Out of 12 crystals of four elements, one is sought whose maximum atomic spin moment equals 2.47 μB within 0.10 μB. The maximum atomic spin moment is computed candidate by candidate with PBEsol in GPAW. The table below lists the volume per atom for each candidate. These values come from earlier calculations.

```
candidate    structure  volume per atom (Å³)
FeNiPtIr          P2/m                 13.02
V2SnPbO6         Fm-3m                 11.36
Sr2CuSO6          I4/m                 10.97
TiVCu3Pb3         P4mm                 17.92
Co3Pd3Si2Ge        P-6                 12.61
KMnAgS2          I-4m2                 21.84
ScMn2BiO6           R3                 11.45
MnHgTeSe          P3m1                 29.12
MnCo3Ge3Pb          R3                 13.68
Fe2BiSbO6           R3                 11.67
FeCu6GeS8        F-43m                 17.38
Li2CoSnS4        I-42m                 20.40
```

In crystals of four elements, the maximum atomic spin moment has mostly increased with the volume per atom in earlier results. The search relies on this tendency when choosing candidates.

The search starts with Co3Pd3Si2Ge, which gives 0.56 μB.

The result is below the target. Moving to a larger volume per atom leads to KMnAgS2, whose volume per atom is 21.84 Å³. The calculation gives 4.07 μB.

Drawing a straight line through the two latest results gives a volume per atom of roughly 17.63 Å³. Among those left, FeCu6GeS8 lies nearest, at 17.38 Å³. It yields 2.49 μB.

This crystal is therefore the one sought, and the search ends.